Screening crystals of space group R-3m that contain iridium for a target density

This page tracks a search through 8 crystals of space group R-3m that contain iridium for a density of 13.9 g/cm³ within 0.4 g/cm³, with each candidate calculated separately in VASP at the PBE level.

For guidance, the table below gives the known mean atomic mass of each candidate.

```
candidate  mean atomic mass (u)
Li3YPdIr3                    99
Ir3Sn                       174
Ir2C                        132
TiIrSi4                      59
Mg2Ir                        80
AuIr                        195
IrO                         104
Ag2Ir                       136
```

Since earlier results for crystals of space group R-3m that contain iridium show that those with a higher mean atomic mass mostly have a higher density, we let the mean atomic mass guide which candidate comes next. For AuIr, the first candidate, the calculation yields 20.2 g/cm³. Because the result is too high, we choose Ag2Ir next, whose mean atomic mass of 136 u is lower. Its value is 13.8 g/cm³. This is the crystal we were looking for, so the search ends here, after two runs.